Among 9 single layers that contain carbon, we look for one whose density of states near the Fermi level comes to 0.82 states/eV per atom, allowing 0.03 states/eV per atom. The density of states near the Fermi level is obtained with PBEsol in Quantum ESPRESSO 7.5, candidate by candidate. Earlier calculations give the mean nearest-neighbour distance of each candidate, as listed in the following table.

| candidate | mean nearest-neighbour distance (Å) |
|---|---|
| AgC12 | 1.56 |
| AuC12 | 1.56 |
| LiC12 | 1.50 |
| FeRuSeC | 2.10 |
| Ge2PbC3 | 1.95 |
| V2CO2 | 1.96 |
| FeRuCS | 2.05 |
| Nb2CO2 | 2.10 |
| FeRuTeC | 2.17 |

For single layers that contain carbon, earlier results link a larger mean nearest-neighbour distance to a higher density of states near the Fermi level in most cases. The choice of the next candidate follows this rule.

A first calculation, for LiC12, yields a density of states near the Fermi level of 0.17 states/eV per atom. Being too low, the value points to a larger mean nearest-neighbour distance. Accordingly, V2CO2 (1.96 Å) is calculated next, giving 0.32 states/eV per atom. Below the target as it is, this result calls for a crystal with a larger mean nearest-neighbour distance. The choice falls on FeRuTeC, with 2.17 Å, which gives 0.80 states/eV per atom. Here the target of 0.82 states/eV per atom is met, and the crystal in question has been found after three runs.